For Nb4CN3 (Pmm2), the question is at which pressure the mean nearest-neighbour distance reaches 2.207 Å, within 0.001 Å. Calculations with PBE in VASP 6.6.1 answer it one run at a time. The calculations can only be carried out at a fixed set of settings, namely 0, 3, 6, 9 and 12 GPa.

The search opens at 9 GPa, with a result of 2.213 Å.

The value so far is too high. Since pressure usually brings the atoms closer together, the next setting to try is 12 GPa, on the side this points to. It gives 2.207 Å. This result is within the tolerance, which brings the search to an end.